### Selection by linear thermal expansion coefficient at 300 K within crystals of space group P-3m1

Among 9 crystals of space group P-3m1, a crystal is sought whose linear thermal expansion coefficient at 300 K lies within 0.30 ×10⁻⁶/K of 13.25 ×10⁻⁶/K. The linear thermal expansion coefficient at 300 K is obtained candidate by candidate from PBEsol calculations in VASP. The candidates and their shear moduli, as known from earlier calculations, are summarised below.

```
candidate  shear modulus (GPa)
Sc2AlN3                    157
SrCd2P2                     38
CaCd2P2                     38
BaCd2P2                     35
Al3Cu2                      50
CaZn2P2                     49
RhRu                       154
SrZn2N2                     83
BaMg2Bi2                    22
```

Within crystals of space group P-3m1, earlier results suggest that the linear thermal expansion coefficient at 300 K is mostly smaller where the shear modulus is higher. The candidates are chosen with this in mind.

The first candidate is BaMg2Bi2, whose linear thermal expansion coefficient at 300 K comes out as 14.39 ×10⁻⁶/K. Since the value exceeds the target, the next candidate was chosen with a higher shear modulus. This is SrCd2P2, at 38 GPa, and the result was 13.37 ×10⁻⁶/K. As this agrees with the target of 13.25 ×10⁻⁶/K, the crystal in question is the one sought, found after two runs.